The question here is at which biaxial strain in the (0001) plane the in-plane stress of InAlN2 (R3m) reaches −5.353 GPa, within 0.500 GPa. We'll answer it with PET-OMAD-S calculations in UPET. We can only run it at -1.6, -0.8, +0.8 and +1.6 %, so those are the settings to pick from.

We start at −0.8 % and get −2.616 GPa.

The value so far is too high, and we know that more stretching needs more tensile stress. That points us to −1.6 %, which gives −5.423 GPa. This is close enough to −5.353 GPa, within the tolerance, so the search is done after two runs.